Using VASP with PBEsol, I went through 10 crystals of space group Pmmm one at a time to find one with a bulk modulus of 47.17 GPa, within 6.00 GPa.

The table lists the mean nearest-neighbour distance of each candidate, known from previous calculations.

| candidate | mean nearest-neighbour distance (Å) |
|---|---|
| Ag3Pt | 2.80 |
| ZrHf2SnO8 | 2.08 |
| Ti2AlCu | 2.60 |
| Ge4TeSe2S | 2.75 |
| ZrHfTi2N4 | 2.18 |
| Pb4TeSe2S | 3.02 |
| Ta2AlCu | 2.75 |
| Sn4TeSe2S | 2.94 |
| AlCoCu | 2.37 |
| CdPb3Te3Se | 3.06 |

Among crystals of space group Pmmm, a larger mean nearest-neighbour distance has mostly gone with a lower bulk modulus in earlier results, so the search uses that as a guide.

AlCoCu goes first and comes out at 137.48 GPa.

That's too high, so next is a crystal with a larger mean nearest-neighbour distance: Ta2AlCu, at 2.75 Å. It gives 182.38 GPa.

Against the rule of thumb, Ta2AlCu moved away from the target. Mean nearest-neighbour distance is a guide, not the whole story. We are above the target. The next crystal, Pb4TeSe2S, has a larger mean nearest-neighbour distance (3.02 Å) and gives 52.77 GPa.

That matches the target of 47.17 GPa, and the search is done after three runs.